Matching a target band gap within crystals of space group P2

Which of these 12 crystals of space group P2 reaches a band gap of 7.6 eV (within 0.2 eV)? We check one candidate after another with GLLB-SC calculations in GPAW. These calculations start from structures that had already been relaxed with PBEsol. The mean atomic mass is already known for every candidate, as listed below.

```
candidate	mean atomic mass (u)
SiGeO4	27
YScNb2O8	37
HfSiSnO6	47
GeSn3O8	46
ZnCdMo2O8	41
Ge3SnO8	39
ZnCd5SeS5	72
TaNbIn2O8	53
ZnPb5SeS5	112
ZnCdW2O8	56
ScTa2AlO8	47
Hg2TeSe	152
```

The choice is guided by a trend seen in earlier results for crystals of space group P2: the ones with a higher mean atomic mass mostly have a smaller band gap.

We start with HfSiSnO6, which gives 6.8 eV. That is too low, so we pick a crystal with a lower mean atomic mass next: YScNb2O8, whose mean atomic mass is 37 u. It gives 5.9 eV. The result for YScNb2O8 went the wrong way, so the mean atomic mass alone does not decide it. We continue with the search. To bring the value up, we choose a crystal with a lower mean atomic mass, namely SiGeO4 (27 u). The result is 7.5 eV. This is close enough to the target of 7.6 eV, so the search ends with this crystal after three runs.